## Search for a given density among crystals that contain palladium

The search looked for a density of 8.50 g/cm³, within 0.20 g/cm³, among 14 crystals that contain palladium. Each candidate was calculated in turn in VASP at the PBE level. For all candidates, the mean atomic mass was known beforehand:

```
candidate,structure,mean atomic mass (u)
PdBi,Cmc2_1,157.7
FePdB2,Pmn2_1,46.0
SrPdPt,P-4m2,129.7
PdWSi,Fmm2,106.1
Ga2Pd3Sb2,C2/m,100.3
Au3PdSn4,P2/m,146.5
FePd3,Pmmn,93.8
Cr2PdRuP4,P-3m1,54.4
PdBi2,C2/m,174.8
ZnPd,CsCl type,85.9
Ni3Pd3Sn2,Pmm2,91.6
PdPtSnBi,P3m1,157.3
NiPdPt2,Pmmm,138.8
Fe2Co2NiPd3,P2/m,75.9
```

Among crystals that contain palladium, a higher mean atomic mass had mostly gone with a higher density in earlier results. The choice was guided by this.

1. Au3PdSn4 was calculated first. Its density was 10.59 g/cm³.
2. Since the value exceeded the target, the next candidate was PdWSi, with a lower mean atomic mass of 106.1 u. Its result was 12.15 g/cm³.
3. PdWSi went against the expected trend, moving away from the target, which showed that more than the mean atomic mass mattered. Since the value exceeded the target, the next candidate was FePdB2, with a lower mean atomic mass of 46.0 u. Its result was 8.38 g/cm³.

This crystal matched the target of 8.50 g/cm³, and the search was ended after three runs.